Finding the thickness of a film with (110) faces that gives AlSb (zinc blende) the electron affinity we want

This example shows how to search for the thickness of a film with (110) faces that brings the electron affinity of AlSb (zinc blende) to 4.9 eV, within 0.1 eV. Each run is an HSE06 calculation in VASP. Before these calculations, the crystal structures were relaxed with a different method, LDA. Runs are possible at 6.5, 10.8, 15.2 and 19.5 Å, and at no other settings in between or beyond these.

The first run, at 10.8 Å, gives 4.2 eV. That is too low, and a single run cannot tell us which way to go, so we make a second run at 19.5 Å. It gives 4.0 eV. That was the wrong direction, so the next run is at 6.5 Å, on the opposite side. The result is 4.9 eV. This is within the tolerance, so the search ends here.

To sum up, the following table gathers the runs described so far, listed in the order in which they were done.

\begin{tabular}{lr}
\hline
thickness (Å) & electron affinity (eV) \\
\hline
10.8 & 4.2 \\
19.5 & 4.0 \\
6.5 & 4.9 \\
\hline
\end{tabular}